The question is which strain along [001] under uniaxial stress brings the volume per atom of BiSCl (Pnma) to 25.31 Å³, within 0.02 Å³. Calculations with PET-OMat-S+D3(BJ) in UPET 0.3.1 answer it. The set of possible settings is limited to 0, +1.5, +3 and +4.5 %.

Starting at 0 % yields 25.28 Å³. So far the result is too low. Since stretching a crystal usually gives it more volume, the next setting is +1.5 %. It gave 25.37 Å³. Settings 0 % and +1.5 % are neighbours. Their results enclose 25.31 Å³. Neither is within the tolerance. The nearest result belongs to 0 %: 25.28 Å³. A linear estimate gives about +0.5 %.